Screening point defects in crystals that contain potassium for a chosen value of maximum gap near the Fermi level

Which of these 11 point defects in crystals that contain potassium has a maximum gap near the Fermi level of 1.1 eV, within 0.2 eV? I answered this with PBEsol calculations in VASP 6.6.1, one candidate after another.

From earlier calculations I already have the distance to the site's neighbours for every candidate, listed below.

| candidate | crystal structure | defect | mean distance to neighbours (Å) |
|---|---|---|---|
| KCl | CsCl type | Se-doped, cell of 32 atoms | 3.31 |
| KNiF3 | cubic perovskite | Ba-doped, cell of 30 atoms | 2.79 |
| K2BaMgP2O8 | P-3m1 | Bi-doped, cell of 42 atoms | 1.98 |
| K2TaNbO6 | P4/mmm | N-doped, cell of 30 atoms | 2.01 |
| CsKH2F4 | I422 | Ba-doped, cell of 32 atoms | 2.70 |
| KNaTaNbO6 | F-43m | W-doped, cell of 40 atoms | 1.94 |
| KCrAs2S7 | C2 | Te-doped, cell of 33 atoms | 2.64 |
| KPt2S3 | R-3m | Se-doped, cell of 24 atoms | 2.46 |
| K2V2MnO7 | P-42_1m | Zr-doped, cell of 24 atoms | 1.96 |
| KB3H3 | Fm-3m | Cs-doped, cell of 56 atoms | 3.28 |
| KTaO3 | cubic perovskite | 25% Ba | 2.82 |

In earlier results for point defects in crystals that contain potassium, the distance to the site's neighbours and the maximum gap near the Fermi level mostly rise together, with a larger distance to the site's neighbours usually meaning a larger maximum gap near the Fermi level. This guides my choice.

The first candidate is Cs-doped KB3H3, and its maximum gap near the Fermi level comes out as 4.7 eV. To bring the value down I go to a smaller distance to the site's neighbours: Se-doped KPt2S3 at 2.46 Å gives 1.1 eV. This crystal meets the target within the tolerance, and I stopped after two runs.